We looked for a minimum direct gap of 0.7 eV, within 0.1 eV, among 8 crystals that contain germanium. One candidate at a time was calculated with vdW-DF-cx in SIESTA 5.4.2. The crystal structures had been relaxed beforehand with a different method, rev-vdW-DF2. The following table lists the mean atomic mass, which is known for every candidate.

```json
[
  {"candidate": "Sc4GeTe7 (P-3m1)", "mean atomic mass (u)": 95},
  {"candidate": "Ge2SeS (Pmc2_1)", "mean atomic mass (u)": 64},
  {"candidate": "Sc2Ge2Te5 (P-3m1)", "mean atomic mass (u)": 97},
  {"candidate": "Sc2Ge2S5 (P-3m1)", "mean atomic mass (u)": 44},
  {"candidate": "GeSb4Te7 (P-3m1)", "mean atomic mass (u)": 121},
  {"candidate": "Sc2Ge2Se5 (P-3m1)", "mean atomic mass (u)": 70},
  {"candidate": "GeBi2Sb2I2 (R-3m)", "mean atomic mass (u)": 141},
  {"candidate": "Ge3Sn5O8 (P4mm)", "mean atomic mass (u)": 59}
]
```

Among crystals that contain germanium, a higher mean atomic mass mostly goes with a smaller minimum direct gap, according to earlier results. We use this to guide the search.

Sc4GeTe7 was calculated first and gave a minimum direct gap of 1.0 eV. The last result exceeded the target. We therefore moved to a higher mean atomic mass and calculated Sc2Ge2Te5 (97 u), obtaining 0.8 eV. It is therefore the crystal that was looked for. The search required two runs.